At what biaxial strain in the (0001) plane does the mean nearest-neighbour distance of YScAlN3 (P3m1) come to 2.196 Å, within 0.002 Å? This is settled by calculations with GPAW 26.7.0 using r2SCAN. In practice this question can only be addressed at -3, -2, -1 and 0 %, since these are the only settings at which runs are possible.

Starting at 0 %, one obtains 2.220 Å. The result so far was too high, and since stretching a crystal usually moves its atoms apart, the next run used -1 %, which gave 2.207 Å. Linear estimation from the two most recent results places the target near -1.8 %. The closest setting on offer is -2 %, where the result is 2.195 Å. This lies within the tolerance, and the search ended there.